## Screening crystals that contain tantalum by formation energy

Here is the search for a formation energy of -0.91 eV/atom, within 0.10 eV/atom, among 10 crystals that contain tantalum. The formation energy was calculated for one candidate at a time, with PBEsol in VASP 6.6.1.

The candidates' mean nearest-neighbour distances, from calculations done earlier, are set out in this table:

| candidate | mean nearest-neighbour distance (Å) |
|---|---|
| Li2TaSbS6 (R3) | 2.4175 |
| Ta2SnPbS4 (P-3m1) | 2.5565 |
| TaVSi2Ge2 (Cm) | 2.6084 |
| TaPt (Pmma) | 2.7757 |
| Ba2ScTaO6 (Pmm2) | 2.1554 |
| TaNiSi (half-Heusler) | 2.4295 |
| Ba2TaPO6 (P4/mmm) | 2.1497 |
| HfTaAlC (P-6m2) | 2.3754 |
| TaAlRhRu (P4mm) | 2.6084 |
| LaTaO4 (Cmmm) | 2.0492 |

For crystals that contain tantalum, previous results suggest that where the mean nearest-neighbour distance is larger, the formation energy is mostly higher too. I let that guide the search.

First up was TaVSi2Ge2, at -0.35 eV/atom. With the result too high, I turned to Ta2SnPbS4, which has a smaller mean nearest-neighbour distance (2.5565 Å), and obtained -0.94 eV/atom. So this is the crystal in question, and the search ended after two runs.